The question addressed here is what biaxial strain in the (0001) plane gives Al2InN3 (P-3m1) an effective hole mass of 0.673 mₑ, allowing a deviation of 0.002 mₑ. It is answered by calculations with PBEsol+D3 in GPAW. Structural relaxation was carried out beforehand with PBE, and the resulting structures were used without further change. Only the following settings can be computed: -2, -1, +1 and +2 %.

At +2 %, the initial calculation yields 0.806 mₑ. The value from the first run, taken at an end of the range, was too high. Since the search cannot go further in that direction, it proceeds to +1 %, where the value is 0.790 mₑ. Moving in the same direction, the search continues at −1 %, as the previous step fell short. The result is 0.673 mₑ. This value meets the target within the tolerance, and the search is therefore complete.

The following table gives all runs described above, in the order in which they were made.

```
strain (%),hole mass (mₑ)
2,0.806
1,0.790
-1,0.673
```